Calculations with revPBE+D3(BJ) in Quantum ESPRESSO, one candidate at a time, are used to find which of 9 crystals of three elements has an effective electron mass of 0.40 mₑ, allowing 0.02 mₑ. These calculations started from structures already relaxed with PBE+D3(BJ).

The table below gathers the minimum direct gap of each candidate, taken from earlier calculations.

\begin{tabular}{lr}
\hline
candidate & minimum direct gap (eV) \\
\hline
MgGeO2 (P4mm) & 2.12 \\
Al4PN3 (P-6m2) & 0.35 \\
BiSBr (Pnma) & 2.05 \\
HgPbSe2 (R3m) & 0.75 \\
MgPbO2 (P4mm) & 2.46 \\
Al4Se3S (P3m1) & 2.28 \\
B4PN3 (P-6m2) & 0.32 \\
In4Se3S (P3m1) & 0.45 \\
HgPbS2 (R3m) & 1.17 \\
\hline
\end{tabular}

The choice is guided by a trend seen in earlier results for crystals of three elements: those with a larger minimum direct gap mostly have a larger effective electron mass as well. The search starts with HgPbS2, which gives 0.23 mₑ. Since the value is below the target, the search moves to a crystal with a larger minimum direct gap, namely MgGeO2 (2.12 eV), which gives 0.71 mₑ. The value lies above the target. A smaller minimum direct gap is needed, and BiSBr, with 2.05 eV, gives 0.39 mₑ. With that, the target of 0.40 mₑ is met within the tolerance, and the search has found its crystal after three runs.